For Ge3I4Br2 (P-3m1), I look for the biaxial strain in the (0001) plane that brings the minimum direct gap to 1.894 eV, with a tolerance of 0.006 eV. Each run is an HSE06@PBE calculation in GPAW. The crystal structures used here had already been relaxed with rev-vdW-DF2. I can only run the calculation at the following settings: -2, -1, 0, +1 and +2 %.

My first run is at +1 %. The result is 1.961 eV. The value so far is too high, but I do not yet know which way to go. A second run at 0 % gives 1.928 eV. From the last two runs, a straight line suggests about −1.0 %. I take −1 %, the nearest available setting, which gives 1.898 eV. This is within the tolerance, so the search ends here.